The task: find, among 11 crystals that contain strontium, a crystal whose volume per atom is 18.5 Å³ within 0.6 Å³. We run revTPSS in VASP, one candidate at a time. We already have the mean atomic mass of each candidate, shown below.

| candidate | structure | mean atomic mass (u) |
|---|---|---|
| Sr2AlBiO6 | Fm-3m | 50.72 |
| SrGeN2 | P4/nmm | 47.07 |
| SrCaMg4Sb4 | C2/m | 71.20 |
| Sr2SiO4 | I4/mmm | 38.19 |
| BaSrBrN | R3m | 79.72 |
| SrCuAuGe2 | I-4m2 | 98.68 |
| Sr2TaAlO6 | Fm-3m | 47.92 |
| SrZn2As2 | P-3m1 | 73.64 |
| Sr2TiSnO6 | P4/mmm | 43.78 |
| Sr2SnO4 | I4/mmm | 51.14 |
| SrAl2 | cubic Laves | 47.19 |

Earlier results for crystals that contain strontium show that those with a higher mean atomic mass mostly have a larger volume per atom. We use this to choose the next candidate.

1. The first candidate is Sr2SiO4, and its volume per atom comes out as 12.1 Å³.
2. Too low, which points to a higher mean atomic mass. Sr2SnO4, at 51.14 u, gives 15.1 Å³.
3. Drawing a line through the last two points, the target sits near a mean atomic mass of 65.82 u. SrCaMg4Sb4 comes closest with 71.20 u and gives 29.4 Å³.

After three runs, the picture is this: the rule points to a mean atomic mass somewhere from 51.14 u to 71.20 u, and we have no untried candidate inside that range. The nearest result came from Sr2SnO4, with 15.1 Å³.